## Matching a prescribed density of states near the Fermi level within a set of crystals that contain gold

Which of 8 crystals that contain gold has a density of states near the Fermi level of 0.58 states/eV per atom, within 0.02 states/eV per atom, is settled here by calculating the candidates one after another with r2SCAN+rVV10 in VASP. For all candidates, the known mean atomic mass is given in the following table.

| candidate | structure | mean atomic mass (u) |
|---|---|---|
| AuPd | R-3m | 151.69 |
| Li2AuPd | Heusler | 79.32 |
| CuAu | P4/mmm | 130.26 |
| GaAuH4 | Cmmm | 45.12 |
| Ti3Au | Cu3Au type | 85.14 |
| YAuH4 | Cmmm | 48.32 |
| InAuSn | half-Heusler | 143.50 |
| InAuSb2 | P3m1 | 138.83 |

The choice of the next candidate draws on earlier results for crystals that contain gold: there, a higher mean atomic mass mostly accompanies a higher density of states near the Fermi level. Starting with CuAu, the calculation gives 0.29 states/eV per atom. Too low a result points to a higher mean atomic mass, and AuPd, at 151.69 u, is calculated next, yielding 0.58 states/eV per atom. After two runs, AuPd is found to meet the target of 0.58 states/eV per atom with 0.58 states/eV per atom.